Exercise: screening crystals of space group Imm2 by band gap

Among 11 crystals of space group Imm2, one with a band gap of 0.875 eV, within 0.100 eV, is to be found. Candidates are calculated one by one with r2SCAN in VASP 6.6.1. The crystal structures used here had been relaxed beforehand with PBE+D3(BJ).

The following table gives the known mean atomic mass of each candidate.

```
candidate	mean atomic mass (u)
ReSeS	99.1
TaNbMo2S8	60.2
WMo3S8	60.7
ScAlB10N12	14.5
Sc2CO5	22.7
As2CO5	30.2
MoSeS	69.0
Cd3Sn5O8	66.2
Sb2CO5	41.9
AlB7N8	13.4
P2CO5	19.2
```

We can be guided by a trend seen before in crystals of space group Imm2: those with a higher mean atomic mass mostly have a smaller band gap. For the first candidate, Sc2CO5, we obtain a band gap of 2.678 eV. Too high. We therefore choose WMo3S8, whose mean atomic mass is higher (60.7 u), and find 0.899 eV. Since this crystal meets the target, the search is finished after two runs.